### Selection of a crystal with a prescribed defect formation energy from selenium vacancies

This entry documents a search among 11 selenium vacancies for a defect formation energy of 1.31 eV (tolerance 0.05 eV), evaluating candidates individually with PBE+D3(BJ) in CP2K.

Earlier calculations give the following values of outward shift of the neighbours for the candidates.

```
candidate  crystal structure                                                                                        defect  mean outward shift of neighbours (Å)
Ge2Se3S                    –                                             Se vacancy (site 3 of 3), sheet, cell of 35 atoms                                   0.3
GeSn2Se6                C2/m                                          Se vacancy (next to 1 Ge and 2 Sn), cell of 26 atoms                                   0.2
SnSeS                   P3m1                        Se vacancy, +0.8% biaxial strain in the (0001) plane, cell of 26 atoms                                   0.2
Sn2Se3S                 P3m1                                                    Se vacancy (site 2 of 3), cell of 23 atoms                                   0.0
As4Se3S3                   –                                             Se vacancy (site 3 of 3), sheet, cell of 29 atoms                                  -0.1
Sb2SeSI2              P2_1/m                                                                  Se vacancy, cell of 23 atoms                                  -0.2
Sn4Se3S5                  Cm                                                    Se vacancy (site 2 of 2), cell of 23 atoms                                   0.1
ZnCdSe2                  R3m  Se vacancy (next to 3 Cd and 1 Zn), +2% biaxial strain in the (0001) plane, cell of 27 atoms                                  -0.4
Se                    P3_121                                                                  Se vacancy, cell of 26 atoms                                  -0.1
Al4Se3S                 P3m1                                                    Se vacancy (site 1 of 3), cell of 31 atoms                                  -0.2
Sb8Se5S7                  Pm                                                    Se vacancy (site 3 of 5), cell of 39 atoms                                  -0.2
```

In earlier results for selenium vacancies, the defect formation energy was mostly lower when the outward shift of the neighbours was larger. This tendency is used to select among the candidates. Calculated first, the Se vacancy in Sb2SeSI2 has a defect formation energy of 1.43 eV. As the result exceeds the target, the next candidate should have a larger outward shift of the neighbours. The Se vacancy in As4Se3S3, with -0.1 Å, yields 1.29 eV. With this result the target of 1.31 eV is met within the tolerance, and this crystal is therefore the answer.